For MoSn2 (P6_222), the biaxial strain in the (0001) plane giving a band gap of 0.15 eV within 0.01 eV is located with PBE calculations in VASP 6.6.1. Results can be obtained at -1.6, -0.8, 0, +0.8 and +1.6 % and at no intermediate or additional settings.

Starting at 0 %, the result is 0.21 eV. The value is too high. To find which way to go, a run at -0.8 % is made, giving 0.22 eV. Since the result moved away from the target, +0.8 % on the other side is taken next, with the result 0.17 eV. A linear estimate from the last two runs puts the target near +1.44 %. At +1.6 %, the closest setting available, 0.15 eV is obtained. The target of 0.15 eV is thus met within the tolerance, and the search is concluded after four runs.